Goal: find the biaxial strain in the (0001) plane at which the minimum direct gap of Ba2TeS (R-3m) reaches 2.37 eV, within 0.01 eV. We run r2SCAN calculations in VASP. The setup allows runs at -1.5, -0.75, 0, +0.75 and +1.5 % and at no other settings.

The run at 0 % gives 2.29 eV. That is too low, and one run does not show which way to go. A second run at +0.75 % gives 2.33 eV. We fit a straight line to the last two runs, which hits the target near +1.50 %. The run at +1.5 %, closest to that, gives 2.37 eV. Target reached: +1.5 % gives 2.37 eV. Total: three runs.